The question is which strain along [100] under uniaxial stress brings the density of Sc2Al2InN5 (Immm) to 5.119 g/cm³ within 0.009 g/cm³. I calculate this with r2SCAN in VASP. I can give results for -3, -1.5, 0, +1.5 and +3 % only, since these are the settings at which runs are possible.

Starting at 0 %, I get 5.162 g/cm³. So far the result is too high, and stretching a crystal usually lowers its density. I therefore tried +3 % next and got 5.069 g/cm³. A linear estimate gives about +1.4 %. The nearest setting to that is +1.5 %, where the result is 5.116 g/cm³. This result is within the tolerance, which ends the search after three runs.